# Selecting among films that contain iodine by electron affinity

The aim is to find, among 15 films that contain iodine, one whose electron affinity equals 1.94 eV within 0.10 eV. Candidates are calculated one at a time with r2SCAN, using VASP. The crystal structures had been relaxed with PBEsol before these calculations.

Earlier calculations give the band gap for every candidate, as listed in the following table.

| candidate | crystal structure | film | band gap (eV) |
|---|---|---|---|
| PtI2(110) | P2_1/c | 10.3 Å | 0.69 |
| AgAsPI(110) | Pmm2 | 5.5 Å | 0.55 |
| Cs2SnI6(111) | Fm-3m | 13.3 Å | 0.57 |
| CsTlICl(110) | P4mm | 17.1 Å | 3.11 |
| BaIF(100) | P4/nmm | 4.6 Å | 4.76 |
| Cd2PI(11-20) | R3m | 4.3 Å | 2.60 |
| CaICl(111) | – | 8 Å, I at the surface | 4.77 |
| KNaI2(11-20) | R-3m | 4.7 Å | 4.39 |
| InI(001) | – | 12 Å, In at the surface | 1.74 |
| Ca2IN(11-20) | R-3m | 7.5 Å | 1.70 |
| In2IBr(110) | Amm2 | 9.8 Å | 1.57 |
| AgIO4(100) | I-42m | 13.0 Å | 0.39 |
| AgBiPI(11-20) | R3m | 8.1 Å | 0.86 |
| CsPbI3(010) | Pnma | 7.1 Å | 2.84 |
| Cs2TeI6(111) | Fm-3m | 20.1 Å | 1.57 |

Earlier results for films that contain iodine show that those with a larger band gap mostly have a smaller electron affinity. This guides the choice of candidates. We start with PtI2(110), which gives 4.78 eV. Since the result exceeds the target, the next candidate has a larger band gap. This is KNaI2(11-20) (4.39 eV), which gives 1.52 eV. Since the result falls short of the target, the next candidate has a smaller band gap. This is CsTlICl(110) (3.11 eV), which gives 1.93 eV. This crystal is therefore the one sought, found after three runs.